The maximum atomic spin moment of Mn2Fe2Ni3Pt (Amm2) depends on the strain along [100] under uniaxial stress. The setting at which it reaches 3.11 μB, within 0.01 μB, is located here by calculations with PBEsol in VASP. Only the settings -0.5, 0, +0.5 and +1 % are accessible to calculation.

A first calculation at 0 % yields 3.07 μB.

The value falls short of the target. One run alone does not indicate the direction of change, so a further run follows at +1 %, giving 3.13 μB.

Drawing a straight line through the two most recent results, one expects the target at roughly +0.67 %. At +0.5 %, the nearest setting to this, the value is 3.11 μB.

This value lies within the tolerance, so no further runs are needed.